We searched for the pressure that gave Na5PF2 (P4/mmm) a lattice parameter c of 6.7458 Å, within 0.0500 Å. The calculations used r2SCAN+D3(BJ) in VASP 6.6.1. We could run the calculations at 0, 3, 6, 9 and 12 GPa and at no other settings.

The first run was at 6 GPa. It gave 6.8792 Å.

So far the result was too high. It is known that pressure usually shortens the lattice parameters. That pointed to 9 GPa as the next setting. The run gave 6.7124 Å.

The target was 6.7458 Å, and this result fell within the tolerance. The search ended.

The runs, interpolated, put exactly 6.7458 Å at about 8.40 GPa.